Locating a given work function among films with (111) faces

Out of 13 films with (111) faces, the search looks for one with a work function of 4.0 eV ± 0.1 eV. Each candidate is calculated in turn with PBEsol in GPAW.

Each candidate's mean nearest-neighbour distance has already been calculated. The values are given in the table below.

```
candidate    crystal structure                     film  mean nearest-neighbour distance (Å)
In2Pt(111)                   –  15 Å, In at the surface                                 2.75
LaIn3(111)          Cu3Au type                    5.4 Å                                 3.04
LiZn(111)                    –  14 Å, Zn at the surface                                 2.57
Cu3Au(111)          Cu3Au type                    8.6 Å                                 2.59
Fe3Ni(111)          Cu3Au type                    6.0 Å                                 2.47
NiSi2(111)            fluorite                   15.6 Å                                 2.32
Al2Ag3(111)                  –  12 Å, Al at the surface                                 2.82
Al(111)                    fcc                   16.2 Å                                 2.84
Rh(111)                    fcc                   15.3 Å                                 2.66
Sc3Al(111)          Cu3Au type                   10.1 Å                                 3.01
Ru(111)                    fcc                    4.4 Å                                 2.50
NiAu3(111)          Cu3Au type                    6.9 Å                                 2.74
GaFe3(111)          Cu3Au type                    6.2 Å                                 2.50
```

The search draws on a tendency seen in earlier results for films with (111) faces, where those with a larger mean nearest-neighbour distance mostly have a smaller work function.

The first candidate is Cu3Au(111), with a work function of 5.0 eV. To bring the result down, a crystal with a larger mean nearest-neighbour distance is chosen, namely Sc3Al(111) at 3.01 Å, and it yields 3.8 eV. Too low, so the search moves to a smaller mean nearest-neighbour distance. Al(111), with 2.84 Å, gives 4.1 eV. This value lies within the tolerance, which identifies the crystal sought. The search stops after three runs.